Finding the biaxial strain in the (001) plane that gives Al2Pt (antifluorite) a set density

Which biaxial strain in the (001) plane gives Al2Pt (antifluorite) a density of 8.041 g/cm³, within 0.010 g/cm³? Each run is a PET-OMAD-S calculation in UPET 0.3.1. The available settings are -2, -1, 0, +1 and +2 %, and no runs can be made at other values.

At -1 % the calculation gives 8.139 g/cm³. So far the result is too high. Because stretching a crystal usually lowers its density, the search moves to +1 %. The result there is 8.010 g/cm³. The target sits between -1 % and +1 %, so 0 % is next. Result: 8.074 g/cm³. The search ends without a match. 0 % and +1 % are neighbours among the available settings, and their results bracket 8.041 g/cm³ without either falling within the tolerance. Closest is +1 %, with 8.010 g/cm³. Linear interpolation puts the target at about +0.5 %.